Problem: at which biaxial strain in the (0001) plane does the maximum zone-centre phonon frequency without LO shift of ZnCdSe2 (P3m1) reach 329.83 cm⁻¹, to within 0.60 cm⁻¹? We answer this with Stillinger-Weber calculations in LAMMPS. Keep in mind that calculations are available only at -3.6, -2.4, -1.2 and 0 %, so the answer has to be one of these settings.

At 0 %, the first calculation yields 317.90 cm⁻¹. A value that is too low at an extreme setting leaves only one direction open. Accordingly, -2.4 % was examined next, and it gave 326.13 cm⁻¹. Fitting a straight line to the last two results suggests -3.5 %. Rounding to the nearest available setting, we run -3.6 % and get 329.67 cm⁻¹. This meets the target of 329.83 cm⁻¹ within the tolerance, so no further runs are needed.

Below, the runs described above are listed in the order in which they were carried out.

| strain (%) | max. phonon at Γ, no LO shift (cm⁻¹) |
|---|---|
| 0 | 317.90 |
| -2.4 | 326.13 |
| -3.6 | 329.67 |